### Going through crystals that contain mercury for one with the wanted formation energy

This search goes through 13 crystals that contain mercury looking for a formation energy of -1.54 eV/atom (tolerance 0.04 eV/atom). Each candidate is calculated on its own, using MACE-MPA-0+D3(BJ) in MACE 0.3.16. Earlier calculations give the mean nearest-neighbour distance for all candidates, collected in this table.

```
candidate,mean nearest-neighbour distance (Å)
MgBeHg2S4 (P3m1),2.34
Hg2PbI6 (R3m),3.10
Ga2HgTe4 (I-4),2.67
HgO (zinc blende),2.28
Hg5Te3Se2 (Cm),2.73
ZnCdHg2Te4 (Pmm2),2.74
MgZn5Hg2Te4S4 (P1),2.46
In2HgTe4 (I-4),2.82
Hg7Te5S2 (Cm),2.70
Hg2SiO4 (Fddd),1.78
K2HgO2 (I4/mmm),2.26
Zn2CdHgS4 (Pm),2.38
HgZnTe2 (P6_3mc),2.70
```

Earlier results for crystals that contain mercury show that those with a larger mean nearest-neighbour distance mostly have a higher formation energy, which helps pick the next candidate. Starting with HgO: -0.34 eV/atom. The last result is above the target, so the search moves to a smaller mean nearest-neighbour distance. Hg2SiO4, with 1.78 Å, gives -1.54 eV/atom. That matches -1.54 eV/atom within the tolerance, so this is our crystal.